Biaxial strain in the (010) plane as a control of the volume per atom in WMoSi4 (Cmme)

Using optB88-vdW in CP2K, we search for the biaxial strain in the (010) plane at which WMoSi4 (Cmme) has a volume per atom of 14.148 Å³, to within 0.050 Å³. Calculations are available only at -2, -1, 0, +1 and +2 %.

A first run at -2 % returns 13.382 Å³. It is known that stretching a crystal usually gives it more volume. As the result was too low, the search moved to 0 % and obtained 13.827 Å³. From the last two runs, a linear estimate puts the target at about +1.4 %. The closest available setting is +1 %, which gives 14.058 Å³. Since the last step approached the target without reaching it, we go further, to +2 %, and obtain 14.294 Å³. Neither +1 % nor +2 % reaches 14.148 Å³ within the tolerance, although the two neighbouring settings bracket it. A linear fit through both results gives about +1.4 %. The best available setting is +1 %, with 14.058 Å³.